### Finding a target effective electron mass among crystals that contain antimony

The question is which of these 13 crystals that contain antimony has an effective electron mass of 0.40 mₑ, within 0.01 mₑ. The effective electron mass is calculated with LAK in VASP 6.6.1, one candidate at a time. The table lists the band gap for each candidate, as obtained in earlier calculations.

| candidate | band gap (eV) |
|---|---|
| SrTaSbO6 (F-43m) | 3.826 |
| Cs2AgSbBr6 (Fm-3m) | 1.379 |
| NbIn2SbO8 (P2) | 3.228 |
| PbSb2O6 (P-31m) | 2.852 |
| SnPbSb2Cl2O4 (Amm2) | 2.510 |
| Cs2AgSbCl6 (Fm-3m) | 1.936 |
| Cs2AgSbI6 (Fm-3m) | 0.743 |
| Mg2Sb2O7 (C2/m) | 3.028 |
| AlSb (wurtzite) | 1.445 |
| Sr2CaSbN (P4/mmm) | 0.382 |
| Al5Sb3As2 (I-4m2) | 1.366 |
| BaMg2Sb2 (P-3m1) | 1.292 |
| BaTaSbO6 (F-43m) | 3.358 |

Earlier results for crystals that contain antimony show that those with a larger band gap mostly have a larger effective electron mass. That guides the choice of the next candidate. For Cs2AgSbCl6, the first candidate, the result is 0.38 mₑ. The result is below the target, so I moved to a crystal with a larger band gap, namely SnPbSb2Cl2O4 at 2.510 eV. It gives 0.41 mₑ. The value is acceptably close to 0.40 mₑ, which makes this crystal the answer.